**Search over biaxial strain in the (001) plane for the density of LuScBr2O2 (P4mm)**

At which biaxial strain in the (001) plane does LuScBr2O2 (P4mm) reach a density of 6.168 g/cm³, within 0.010 g/cm³? Runs with SevenNet-l3i5+D3(BJ) in SevenNet answer this. Only -3.6, -2.4, -1.2 and 0 % are open for calculation.

At 0 % the result is 6.085 g/cm³.

Current result: too low. Because stretching a crystal usually lowers its density, -1.2 % is the setting to try next. The run gives 6.171 g/cm³.

This result is close enough to 6.168 g/cm³, and the search ends.